This search looks for the pressure that gives SrTiO3 (Amm2) a lattice parameter c of 5.5431 Å, within 0.0040 Å. All runs use PBE in SIESTA 5.4.2. The choice is limited to 0, 1.5, 3, 4.5 and 6 GPa. Runs at other settings are not possible.

Run 1, at 0 GPa: 5.5996 Å.

Pressure usually shortens the lattice parameters. The value so far is too high. So 1.5 GPa is tried next. It gives 5.5600 Å.

Not far enough yet. Going on to 4.5 GPa gives 5.5294 Å.

By a straight line through the last two results, the target lies near 3.2 GPa. 3 GPa is the closest setting available. It yields 5.5446 Å.

The value is within the tolerance. The target was 5.5431 Å. Runs made: four runs.

The table below gives every run described above, in order.

| pressure (GPa) | c (Å) |
|---|---|
| 0 | 5.5996 |
| 1.5 | 5.5600 |
| 4.5 | 5.5294 |
| 3 | 5.5446 |